The question was at which strain along [11-20] under uniaxial stress the uniaxial stress of TaPb2BiO6 (R-3) would reach −1.037 GPa, within 0.200 GPa, and we answered it with PBE calculations in VASP. Only the settings -2, -1, +1 and +2 % are admissible for the calculations.

The first run, at +1 %, gave 1.036 GPa.

Since more stretching needs more tensile stress, and our value was too high, we went to −1 % next. It came out at −0.985 GPa. That was within the tolerance, so we stopped there.